**Search over pressure for a chosen volume per atom of Ag6AsPO8 (P23)**

I looked for the pressure that gives Ag6AsPO8 (P23) a volume per atom of 12.8 Å³, allowing 0.1 Å³ either way. The calculations use PBEsol in VASP. The available runs cover 0, 4, 8, 12 and 16 GPa and nothing in between.

At 0 GPa the result is 13.7 Å³. With the value too high, I used what is known from physics: pressure lowers the volume per atom. That pointed me to 8 GPa, and the run gave 12.8 Å³. That is within the tolerance, so I ended the search here after two runs.